# Screening crystals that contain zinc by band gap

The search covers 11 crystals that contain zinc and seeks a band gap of 0.78 eV, within 0.05 eV, using PBEsol in GPAW 26.7.0 for one candidate after another.

Each candidate already has a calculated formation energy from earlier work, listed here:

\begin{tabular}{lr}
\hline
candidate & formation energy (eV/atom) \\
\hline
Zn3TeS2 (R3) & -0.629 \\
LaZn (CsCl type) & -0.275 \\
ZnSiSb2 (P4/mmm) & 0.340 \\
Zn2SiO4 (I-42d) & -2.038 \\
ZnPbSe2 (P-4m2) & -0.384 \\
ZnCdNCl (R3m) & -0.182 \\
Zn3Pt3Ge2 (R3m) & -0.222 \\
Zn6Te3Se2S (P3m1) & -0.516 \\
ZnCr4CuSe8 (F-43m) & -0.496 \\
ZnCdSe2 (Cm) & -0.599 \\
MgZnTe2 (P6\_3mc) & -0.585 \\
\hline
\end{tabular}

In earlier results for crystals that contain zinc, the band gap is mostly smaller when the formation energy is higher. The candidates are chosen with this in mind. LaZn comes first and gives 0.00 eV. Too low. A candidate with a lower formation energy follows, namely Zn3TeS2 at -0.629 eV/atom, and yields 1.01 eV. The last two results, joined by a straight line, point to a formation energy of about -0.548 eV/atom. Zn6Te3Se2S (-0.516 eV/atom) lies nearest and gives 0.44 eV. That is too low, so the next candidate has a lower formation energy: ZnCdSe2, with a formation energy of -0.599 eV/atom. It gives 0.76 eV. The crystal therefore fits the target, which ends the search.